Finding the share of Se replaced by S that gives CrGe2Se3 (Immm) its target lattice parameter a

The question for CrGe2Se3 (Immm) is at which share of Se replaced by S its lattice parameter a reaches 3.75 Å, within 0.01 Å. We answer it with PBEsol calculations in VASP. The choice is restricted to the settings we can actually run, which are 0, 33.3, 66.7 and 100 %.

Starting point: 33.3 %, which gives 3.78 Å.

Too high so far. One run is not enough to know which way to go, so a second one at 100 % follows, giving 3.67 Å.

A linear estimate from the last two points puts the target near 51 %, so we run the closest setting, 66.7 %, and get 3.74 Å.

Close enough to the target of 3.75 Å, so we are done after three runs.